At which biaxial strain in the (100) plane does the mean nearest-neighbour distance of Ti2TaAl11Ni2 (P4mm) reach 2.7079 Å, within 0.0008 Å? Calculations with PBE in VASP 6.6.1 are used to find out. Only the settings 0, +1, +2 and +3 % can be computed.

Starting at 0 %, the calculation returns 2.7014 Å. The value so far is too low. Since stretching a crystal usually moves its atoms apart, the next setting is +1 %. It gives 2.7060 Å. The direction was right and the step too short. At +2 %, further on, the value is 2.7101 Å. No setting meets the tolerance. The target of 2.7079 Å lies between the results for +1 % and +2 %, which are neighbouring settings, but neither result is close enough. The closer is +1 %, with 2.7060 Å. A straight line between the two results reaches the target at about +1.5 %.